### Screening crystals that contain mercury for a chosen effective electron mass

I go through 16 crystals that contain mercury one by one, calculating the effective electron mass with PBEsol in VASP, until one is within 0.01 mₑ of 0.35 mₑ.

The band gap of every candidate is known from earlier calculations. I list them here.

| candidate | band gap (eV) |
|---|---|
| ZnCd4HgS6 (Pm) | 0.7 |
| Zn6BeHgS8 (P3m1) | 1.2 |
| Mg2ZnHgTe3S (Pmm2) | 0.5 |
| Ca2MgHgI2N2 (Cmm2) | 0.8 |
| K4HgAsP (R3m) | 0.8 |
| Cs2HgTe2 (Pbam) | 1.8 |
| MgHg2S3 (I-4m2) | 0.5 |
| ZnHgPb2S4 (Cm) | 0.6 |
| Zn2CdHgS4 (Pm) | 0.8 |
| Zn3HgSe2S2 (Amm2) | 0.7 |
| MgZn2HgS4 (P3m1) | 1.0 |
| ZnCdHgS3 (Imm2) | 0.6 |
| Mg3HgF8 (Pmmm) | 2.7 |
| Mg2CdHg2Te5 (C222_1) | 0.6 |
| Mg3HgTe2S2 (Cm) | 0.8 |
| KHgTe (C2/m) | 0.4 |

I go by a trend from earlier results for crystals that contain mercury: the ones with a larger band gap mostly also have a larger effective electron mass. I begin with Mg2CdHg2Te5 and get 0.06 mₑ. Too low. I switch to a larger band gap, choosing Cs2HgTe2 at 1.8 eV: 0.35 mₑ. It matches 0.35 mₑ within the tolerance, so this is the crystal I wanted.